### Screening of crystals that contain gold for a given density

This section searches 11 crystals that contain gold for a density of 8.43 g/cm³ ± 0.40 g/cm³. Calculations use rev-vdW-DF2 in VASP, one candidate at a time. Mean atomic mass is already known for each candidate:

\begin{tabular}{lrr}
\hline
candidate & structure & mean atomic mass (u) \\
\hline
Au2Rh2CS & P4mm & 107.31 \\
Al2Au & antifluorite & 83.64 \\
CuAu2Sn & P-6m2 & 144.05 \\
Lu2Au2GeSn & P3m1 & 155.87 \\
NbAu2 & P6/mmm & 162.28 \\
InAu2 & P6\_3/mmc & 169.59 \\
YAuH4 & Cmmm & 48.32 \\
LiTaAuCl6 & R3 & 66.40 \\
CoAuAs4 & C2/m & 92.60 \\
AlAuH4 & Cmmm & 38.00 \\
AgAu3C8 & Amm2 & 66.24 \\
\hline
\end{tabular}

In earlier results for crystals that contain gold, mean atomic mass and density mostly rise together: a higher mean atomic mass means a higher density. This informs which candidate is tried.

First calculated: YAuH4, with a density of 7.39 g/cm³.

This is too low, so a crystal with a higher mean atomic mass is next: AgAu3C8, with 66.24 u. It gives 8.58 g/cm³.

The crystal sought has been found, after two runs.